Finding a crystal with a chosen elastic constant C11 among crystals of two elements

To find which of 14 crystals of two elements has an elastic constant C11 of 71.1 GPa within 8.0 GPa, candidates are calculated one at a time with MACE-MPA-0 in MACE.

Earlier calculations give the mean nearest-neighbour distance of each candidate, as listed below.

```
candidate,structure,mean nearest-neighbour distance (Å)
BaO2,I4/mmm,1.89
CuAu7,Fm-3m,2.91
Ni2Pd,CdI2 type,2.51
NbC,zinc blende,2.09
Si11Sn,P3m1,2.40
NiCu2,fluorite,2.39
MoSn2,I4/mmm,2.91
Li2Se,antifluorite,2.62
ZrO2,I4_1/amd,2.11
YTl3,Cu3Au type,3.38
Zr8O13,R-3,2.09
Al5Co,R-3c,2.71
ZrSe2,fluorite,2.85
ZnIn5,R32,3.26
```

Among crystals of two elements, a larger mean nearest-neighbour distance has mostly gone with a lower elastic constant C11 in earlier results, and the search uses this as a guide.

1. The search starts with CuAu7, whose elastic constant C11 comes out as 151.3 GPa.
2. That is too high, so a crystal with a larger mean nearest-neighbour distance comes next: YTl3, whose mean nearest-neighbour distance is 3.38 Å. It gives 67.4 GPa.

This is the crystal the search was looking for, found after two runs.